We seek the biaxial strain in the (100) plane that brings the band gap of KLiSnN2 (P-4m2) to 0.888 eV. The tolerance is 0.004 eV. Calculations use r2SCAN in VASP. Calculations are available only at -1, -0.5, 0, +0.5 and +1 %.

At 0 %, the result is 0.870 eV. This is too low. One run does not show which way to go. A second run at -1 % gives 0.904 eV. The last two runs suggest, by a straight line, about -0.53 %. The closest setting we can use is -0.5 %. It yields 0.889 eV. The target is reached within the tolerance. In total, three runs were made.